### Looking through crystals of space group Cmmm that contain fluorine for a given minimum direct gap

Among 15 crystals of space group Cmmm that contain fluorine, one is sought whose minimum direct gap is 9.921 eV within 0.300 eV. Calculations with HSE06@PBE in GPAW are run on one candidate after another. All structures had been relaxed with PBEsol before these calculations. The mean atomic mass of each candidate is known in advance and listed here.

```
candidate,mean atomic mass (u)
AlAuF4,50
CaHgF4,53
CaCdF4,38
LiAlF4,18
KAl2TlF8,37
Na2YSe2F,52
Na2YS2F,36
AgSbF4,51
KAl2AgF8,29
AgPF4,36
Mg3CdF8,28
RbKAl2F8,28
KAlF4,24
AgBiF4,65
AgAsF4,43
```

In earlier results for crystals of space group Cmmm that contain fluorine, the minimum direct gap was mostly smaller where the mean atomic mass was higher. This helps decide which candidate to try.

For KAl2TlF8, the first candidate, the calculation gives 7.228 eV. The value falls short, so we pick KAlF4, with a lower mean atomic mass of 24 u. Its result is 8.972 eV. That is below the target. A crystal with a lower mean atomic mass should help, so LiAlF4 (18 u) is next, giving 9.946 eV. This crystal meets the target, and we stop.